Searching crystals of space group P4/nmm for a specified c-axis product of resistivity and mean free path

The task is to find which of 11 crystals of space group P4/nmm has a c-axis product of resistivity and mean free path of 19.03 ×10⁻¹⁶ Ω m², within 2.00 ×10⁻¹⁶ Ω m². The c-axis product of resistivity and mean free path is calculated for one candidate at a time with r2SCAN in the unnamed plane-wave code. The candidates and their volume per atom, known from earlier calculations, are as follows.

```
candidate  volume per atom (Å³)
TiCuW                      14.6
ScHfAl                     22.0
CaGaC                      17.5
Ti2Pd                      16.2
NbSiC                      11.9
PdRu                       14.2
CaGaN                      15.9
TiTaN                      12.6
PtRu                       14.4
NiRu                       12.1
TaSiGe                     15.3
```

Earlier results for crystals of space group P4/nmm show that those with a larger volume per atom mostly have a larger c-axis product of resistivity and mean free path. This guides the choice of candidates.

Starting with NiRu, the calculated c-axis product of resistivity and mean free path is 6.27 ×10⁻¹⁶ Ω m². With the value too low, the next choice is PdRu, whose volume per atom of 14.2 Å³ is larger. The calculation gives 10.75 ×10⁻¹⁶ Ω m². The last two results, taken on a straight line, reach the target at a volume per atom of approximately 18.1 Å³. The candidate closest to this value is CaGaC (17.5 Å³), for which the result is 47.22 ×10⁻¹⁶ Ω m². From the last two results, a linear estimate locates the target at a volume per atom of about 14.9 Å³. TiCuW, at 14.6 Å³, is the closest candidate left and gives 18.97 ×10⁻¹⁶ Ω m². The result agrees with the target of 19.03 ×10⁻¹⁶ Ω m² within the tolerance, and this crystal is therefore the one that was sought.